Question: at which pressure does the Fermi velocity of TaNi2 (I4/mmm) reach 4.22 ×10⁵ m/s, within 0.01 ×10⁵ m/s? Answered with PBE calculations in CP2K. Runs are limited to 0, 5, 10 and 15 GPa.

First run at 0 GPa: 4.18 ×10⁵ m/s.

The first run used a setting at one end of the available range, and its value came out too low. Only settings on one side remain, so the next run uses 10 GPa. It gives 4.25 ×10⁵ m/s.

On a straight line through the last two runs, the target falls at about 5.7 GPa. The run at 5 GPa, closest to that, gives 4.22 ×10⁵ m/s.

This meets the target within the tolerance, and no further runs are needed.